Which pressure gives Ti3TaNb4Ru8 (P4mm) a lattice parameter c of 25.9548 Å, within 0.0300 Å, is determined here by calculations with PET-OMat-S in UPET 0.3.1. Runs could be performed at 0, 4, 8 and 16 GPa and at no other settings.

A first calculation at 8 GPa gives 25.8120 Å. The value so far was too low. Since pressure usually shortens the lattice parameters, the next run moved to 0 GPa, which gave 26.1304 Å. By a linear estimate from the last two runs, the target lies at about 4.4 GPa. At 4 GPa, the nearest setting available, the value is 25.9662 Å. The result falls within the tolerance, which concluded the search.